This search targets a lattice parameter a of 3.1222 Å, within 0.0030 Å, for ScAlInN3 (P3m1). The variable is the share of In replaced by Y, and PBEsol calculations in VASP supply each value. Runs are available at 0, 33.3, 66.7 and 100 % and at no other settings.

The search starts at 100 %, where the result is 3.1801 Å.
With the first run at the edge of the range and its value too high, every remaining candidate lies on one side. The search turns to 33.3 % and obtains 3.1298 Å.
Still short of the target after a step in the right direction, the search proceeds to 0 % and finds 3.1219 Å.
This is within the tolerance of the target value, so the search ends.
Interpolating between the runs, we expect exactly 3.1222 Å at about 1.3 %.